Searching among crystals that contain indium for a target band gap

The search covers 13 crystals that contain indium, of which one with a band gap of 0.6 eV, to within 0.1 eV, is required. Each candidate is calculated individually with rev-vdW-DF2 in CP2K. Prior to these calculations, all structures were relaxed with PBEsol. The following table lists the candidates together with their known mean atomic mass.

| candidate | structure | mean atomic mass (u) |
|---|---|---|
| AlIn3N4 | C2/m | 53 |
| GaInO3 | P6_3/mmc | 47 |
| In4SnPb3 | I-42m | 150 |
| Sc2InBN4 | P2/m | 34 |
| YSc2InN4 | P2/m | 44 |
| InCuAg2 | P3m1 | 99 |
| InAuTeSe | P4mm | 130 |
| GaIn3Te4 | P-1 | 116 |
| Ga3InN4 | Cm | 48 |
| In2Ge2O7 | C2/m | 44 |
| ScInN2 | Cm | 47 |
| ScAl2InN4 | Cmmm | 34 |
| AlInO3 | P6_3/mmc | 38 |

Among crystals that contain indium, a higher mean atomic mass has in earlier results mostly gone together with a smaller band gap. The search draws on this tendency. The search begins with GaInO3, whose band gap is calculated to be 1.5 eV. Since the value exceeds the target, the next candidate should have a higher mean atomic mass. The choice falls on InCuAg2 (99 u), which gives 0.0 eV. To raise the result, the search moves to a lower mean atomic mass, selecting AlIn3N4 (53 u). The value obtained is 0.6 eV. This crystal thus satisfies the criterion, and the search ends here.